You wanted to know what strain along [001] under uniaxial stress brings the band gap of GeSnO4 (Cmmm) to 2.53 eV, give or take 0.02 eV. I ran HSEsol calculations in VASP 6.6.1 to find out. These calculations start from structures relaxed earlier with PBEsol. The calculations can only be run at -3, -1.5, 0, +1.5 and +3 %.

A first calculation at -1.5 % came out at 2.86 eV. Since the result is above the target and one run says nothing about the direction, I ran a second calculation at -3 %, which came to 2.98 eV. A straight line through the last two runs reaches the target at about +2.6 %. The nearest available setting is +3 %, which gave 2.52 eV. That falls within the tolerance, so no further runs were needed.